Using Quantum ESPRESSO 7.5 with PBEsol, I determine at which strain along [0001] under uniaxial stress the mean nearest-neighbour distance of ScAlIn2O6 (R3) is 1.9808 Å, to within 0.0004 Å. My calculations are restricted to the settings -1, 0, +1 and +2 %, so I cannot evaluate any value in between.

My first calculation is at 0 %, with a result of 1.9833 Å. So far the value is too high. It is known that stretching a crystal usually moves its atoms apart. I therefore choose -1 % as the next setting and obtain 1.9806 Å.

The result lies within the tolerance. I end the search after two runs. An interpolation between the runs puts exactly 1.9808 Å at roughly -0.93 %.